We look for the biaxial strain in the (100) plane at which TiNbVN3 (Imm2) has a density of 6.83 g/cm³. A deviation of up to 0.02 g/cm³ is accepted. Each run is an LDA calculation with VASP. Runs are only possible at 0, +1.5, +3 and +4.5 %.

The search begins at 0 %, with a result of 6.97 g/cm³. So far the result is too high. From physics, stretching a crystal usually lowers its density. The next setting is chosen on the side this points to. +3 % gives 6.70 g/cm³. The last two runs suggest, by a straight line, a setting of about +1.6 %. The closest we can use is +1.5 %. It gives 6.83 g/cm³. The result falls within the tolerance. The search is done, with three runs in total.

Here is the full list of runs. The order is the order in which they were made.

```
strain (%)  density (g/cm³)
0                      6.97
3                      6.70
1.5                    6.83
```